Dependence of the lattice parameter a of Al2Mo (I4_1/amd) on pressure

For Al2Mo (I4_1/amd), the pressure is sought that gives a lattice parameter a of 3.8701 Å to within 0.0030 Å. Each setting is evaluated with PBE in Quantum ESPRESSO. Because the runs were restricted to 0, 2, 4 and 6 GPa, intermediate settings are not considered here.

For the first run, at 0 GPa, the value obtained is 3.8990 Å. Given that pressure usually shortens the lattice parameters, and that the present value is too high, the setting 4 GPa follows. Its result is 3.8637 Å. Between 0 GPa and 4 GPa the value passes the target, so the calculation continues at 2 GPa, giving 3.8808 Å. The target 3.8701 Å falls between the results for 2 GPa and 4 GPa, which are adjacent settings. Both miss the tolerance. Closest: 4 GPa, at 3.8637 Å. A straight line between the two results crosses the target near 3.3 GPa.